I sought the biaxial strain in the (110) plane at which the mean nearest-neighbour distance of MnFeNi6 (P4/mmm) reaches 2.491 Å within 0.002 Å, using PET-OMat-S calculations in UPET 0.3.1. Calculations can be carried out only at the following settings: -2.25, -1.5, -0.75 and 0 %.

I began at −0.75 % and obtained 2.478 Å. The value obtained so far was too low. Since stretching a crystal usually moves its atoms apart, I chose 0 % as the next setting, which gave 2.492 Å.

This lies within the tolerance around the target of 2.491 Å, so I ended the search after two runs. Between the computed settings, 2.491 Å would be reached exactly at approximately −0.054 %.